# Tuning the volume per atom of Mg7SiN6 (Ibam) by biaxial strain in the (001) plane

We want to find the biaxial strain in the (001) plane at which the volume per atom of Mg7SiN6 (Ibam) reaches 11.28 Å³, within 0.02 Å³. To answer this, we run calculations with MACE-MPA-0+D3(BJ) in MACE. Only the settings -1.6, -0.8, 0, +0.8 and +1.6 % are open to us for calculations.

At 0 %, our first run yields 11.12 Å³. The current value is too low, and stretching a crystal usually gives it more volume. The next setting is therefore +0.8 %. It returns 11.20 Å³. We fit a straight line to the last two runs and find the target at roughly +1.60 %. Running at +1.6 %, the nearest available setting, gives 11.29 Å³. This lies within the tolerance of the target, so the search ends after three runs.

To keep track of the steps, the table below sets out every run in the order in which it happens.

| strain (%) | volume per atom (Å³) |
|---|---|
| 0 | 11.12 |
| 0.8 | 11.20 |
| 1.6 | 11.29 |